Which of 12 single layers has an ionisation energy of 5.290 eV within 0.080 eV? Candidates calculated in turn with optB86b-vdW using VASP.

Mean nearest-neighbour distance for each candidate, from earlier calculations:

```
candidate  mean nearest-neighbour distance (Å)
BiSbTe3                                 3.0674
WMoS4                                   2.4087
Sc2Te2Se                                2.8274
HfS2                                    2.5423
MoSe2                                   2.5353
SnS2                                    2.5876
InSe                                    2.6650
SnTe                                    2.9178
MoSeS                                   2.4478
SnSe                                    2.7238
SnS                                     2.5808
WMoTe4                                  2.7288
```

Previous results for single layers: larger mean nearest-neighbour distance, mostly lower ionisation energy. Used to order the candidates. MoSeS first. Result 5.737 eV. Above target, so larger mean nearest-neighbour distance next: MoSe2, mean nearest-neighbour distance 2.5353 Å, gives 5.488 eV. Linear estimate: mean nearest-neighbour distance about 2.6049 Å. Closest remaining candidate SnS2 (2.5876 Å): 6.885 eV. Against the heuristic: SnS2 is further from the target. Mean nearest-neighbour distance is not all that counts. Continuing. Being too high, this led us to a candidate with a larger mean nearest-neighbour distance, namely SnTe (2.9178 Å), for which the calculation gives 4.192 eV. From the last two results, linearly, target at mean nearest-neighbour distance ≈ 2.7832 Å. Sc2Te2Se comes closest with 2.8274 Å and gives 5.340 eV. This is the crystal sought. Search closed.